Which strain along [0001] under uniaxial stress gives BN (wurtzite) the wanted maximum zone-centre phonon frequency without LO shift

At which strain along [0001] under uniaxial stress does BN (wurtzite) have a maximum zone-centre phonon frequency without LO shift of 1141.8 cm⁻¹, within 1.0 cm⁻¹? The calculations below, done with r2SCAN in the unnamed code, answer this. The setup allows runs at 0, +1, +2 and +3 % and at no other settings.

The first run, at +2 %, gives 1130.8 cm⁻¹. That is too low, and one run does not show which way to go, so the second run is at +1 %. It gives 1138.0 cm⁻¹.

The last step went the right way but not far enough, so the next run is at 0 %, further on. It gives 1145.2 cm⁻¹. There is no setting that meets 1141.8 cm⁻¹ within the tolerance. The results for the neighbouring settings 0 % and +1 % lie on either side of it, and neither is close enough. 0 % is the closer one, at 1145.2 cm⁻¹. Joining the two results with a straight line gives about +0.5 % for the target.